**Which biaxial strain in the (0001) plane gives Zn3Hg3SeS5 (P3m1) the density I want**

The question here is which biaxial strain in the (0001) plane gives Zn3Hg3SeS5 (P3m1) a density of 6.097 g/cm³, within 0.010 g/cm³. I calculated it with WC in SIESTA. Runs are possible at -2, -1, 0, +1 and +2 % and at no other settings.

At 0 % the result is 6.165 g/cm³. The result so far is too high. Since stretching a crystal usually lowers its density, I moved to +2 %, which gives 6.020 g/cm³. Drawing a straight line through the last two results puts the target near +0.9 %. So next is +1 %, giving 6.091 g/cm³. This meets the target of 6.097 g/cm³ within the tolerance, and I stopped after three runs.